The question: at which biaxial strain in the (001) plane does the mean nearest-neighbour distance of ZrTiO4 (I-4m2) reach 1.996 Å, within 0.001 Å? Calculations with PET-OMat-S in UPET answer it. Runs are available only at -1, 0, +1 and +2 %.

The starting point is 0 %. There the value is 2.001 Å.

At this point the value is too high. A known fact helps here: stretching a crystal usually moves its atoms apart. It points the search toward -1 %. The value for -1 % is 1.996 Å.

This meets the target within the tolerance. The search took two runs.